Search over thickness of a film with (110) faces for a chosen work function of InN (rock salt)

Calculations with LDA in CP2K were used to find at which thickness of a film with (110) faces the work function of InN (rock salt) came to 4.95 eV, within 0.01 eV. Structural relaxation had been carried out earlier with a different method, PBE. The runs were restricted to the following settings: 6.7, 8.3, 10 and 11.7 Å.

The run at 11.7 Å came first and gave 4.83 eV. At the outermost setting, the first run had returned a value below the target. The search continued on the one remaining side with 8.3 Å, which gave 4.88 eV. The last step had gone the right way but not far enough, so the next run was made further on, at 6.7 Å. It gave 4.94 eV. This lay within the tolerance, and no further settings were tried.